# Elastic constant C11 across crystals that contain tantalum

The aim is an elastic constant C11 of 310.4 GPa, within 20.0 GPa, among 9 crystals that contain tantalum. Each candidate gets its own PET-OMAD-S calculation in UPET.

Known volumes per atom of the candidates, taken from earlier calculations:

```
candidate,structure,volume per atom (Å³)
CaMg14Ta,P-6m2,22.45
LiTa2Mo,Heusler,15.70
TaZnSb2,R3m,28.84
HfTaC2,R3m,14.65
TiTaN,P31m,12.50
TaVMo2C4,R3m,10.03
Ta6AlSnC4,P-6m2,13.45
Ta5VC6,P-3m1,10.58
TaAg3,Cu3Au type,16.97
```

Within crystals that contain tantalum, earlier results mostly pair a larger volume per atom with a lower elastic constant C11. The selection follows this. TaVMo2C4 is calculated first and gives 509.6 GPa. Above target, so the next pick is TaAg3, whose volume per atom, 16.97 Å³, is larger. Result: 141.5 GPa. The two most recent results, joined by a straight line, point to a volume per atom of roughly 13.79 Å³. Ta6AlSnC4, with 13.45 Å³, is the nearest remaining candidate, and its calculation gave 316.9 GPa. Close enough to 310.4 GPa. This crystal is the one, found after three runs.